# Tuning the volume per atom of ZrHfTi2Si4 (Pm) by strain along [010] under uniaxial stress

At which strain along [010] under uniaxial stress does the volume per atom of ZrHfTi2Si4 (Pm) reach 15.771 Å³, within 0.020 Å³? Calculations with PBEsol in VASP 6.6.1 answer this. Values are available at -1.5, 0, +1.5 and +3 %. Other settings have no entries.

We start at 0 %. This gives 15.857 Å³.

Because stretching a crystal usually gives it more volume, a value that is too high calls for a move to -1.5 %. The run with -1.5 % gives 15.763 Å³.

That is within the tolerance. In total the search took two runs.